For ZrHf3O8 (P-42m), the aim is a density of 9.46 g/cm³ within 0.02 g/cm³, reached by varying the biaxial strain in the (001) plane. The runs use PBEsol in VASP. Runs can be carried out at -1, 0, +1 and +2 %, and at no other setting.

The search begins at 0 %, where the result is 9.61 g/cm³. The value obtained so far is too high. Since stretching a crystal usually lowers its density, the next run uses +2 %, which gives 9.31 g/cm³. Following a straight line through the two latest results leads to about +1.0 %. The nearest setting, +1 %, produces 9.46 g/cm³. The result therefore matches the target of 9.46 g/cm³ within the tolerance, and no further runs are needed.